### Share of Sn replaced by In as a control on the lattice parameter a of GeSn (Pmma)

Which share of Sn replaced by In gives GeSn (Pmma) a lattice parameter a of 4.4000 Å, within 0.0100 Å, is the question here, and calculations with PET-OMat-S in UPET 0.3.1 settle it. We restrict the runs to 0, 6.25, 12.5 and 25 %, and no intermediate settings are computed.

The first run, at 6.25 %, gives 4.3531 Å. The first value is too low, but the way up is not yet clear. A run at 12.5 % gives 4.2925 Å. Drawing a straight line through the two latest results puts the target near 1.4 %. At 0 %, the closest setting on offer, the result is 4.3981 Å. This meets the target of 4.4000 Å within the tolerance, so no further runs are needed.